Using rVV10 in the unnamed plane-wave code, the biaxial strain in the (001) plane was adjusted from run to run to bring the volume per atom of SiSnTe (P4/nmm) to 26.84 Å³, within 0.03 Å³. The available settings are limited to 0, +0.8, +1.6 and +2.4 %.

Run 1 is at 0 % and gives 26.58 Å³. It is known that stretching a crystal usually gives it more volume. As the value at this point was too low, +1.6 % was chosen next and returned 27.05 Å³.

Drawing a straight line through the last two results puts the target near +0.89 %. At +0.8 %, the nearest setting available, the value is 26.82 Å³. The result falls within the tolerance, which completes the search.